We search 10 crystals that contain antimony for a Young's modulus of 104 GPa. The tolerance is 2 GPa. Candidates are calculated one after the other with PET-OMat-S in UPET 0.3.1.

For each candidate, the mean nearest-neighbour distance is known from earlier calculations. The values are as follows.

```
candidate     structure  mean nearest-neighbour distance (Å)
AlGaInSb3          Pmm2                                2.733
Co2Cu2SbAs         P4mm                                2.472
AlSb        zinc blende                                2.698
AlGa2InSb4           Pc                                2.714
GaPt2Sb          Pmn2_1                                2.611
GaIn7Sb7As           Cm                                2.781
In4SbAs3          P-43m                                2.717
GaIn5Sb6           P3m1                                2.829
NiAuSnSb           P3m1                                2.663
Zr2Co2SbP           R3m                                2.466
```

Earlier results for crystals that contain antimony show that a larger mean nearest-neighbour distance mostly goes with a lower Young's modulus. This guides the choice.

1. First, GaIn5Sb6: the Young's modulus is 49 GPa.
2. Since the value is too low, we try AlSb. Its mean nearest-neighbour distance of 2.698 Å is smaller. The result is 71 GPa.
3. Linear estimate: a mean nearest-neighbour distance of about 2.501 Å. Nearest remaining candidate: Co2Cu2SbAs, at 2.472 Å. Result: 103 GPa.

The result is close enough to 104 GPa, so this is the crystal looked for.